## The biaxial strain in the (0001) plane at which GaIn3Se2S2 (P3m1) reaches a desired strain normal to the plane

To find where the strain normal to the plane of GaIn3Se2S2 (P3m1) comes to 0.880 %, within 0.200 %, we vary the biaxial strain in the (0001) plane and calculate each setting with PBE+D3(BJ) in VASP. We can compute the crystal only at -3, -1.5, +1.5 and +3 %.

The search opens at -3 % with a result of 1.785 %. So far the result is too high, and physics points the way: a crystal that is stretched in a plane usually gets thinner across it. The search therefore tries +1.5 % and obtains -0.999 %.

Fitting a straight line to the last two runs, we expect the target at about -1.5 %. The run at -1.5 %, the nearest setting, returns 0.916 %. This result lies close enough to the target of 0.880 %, and the search ends after three runs.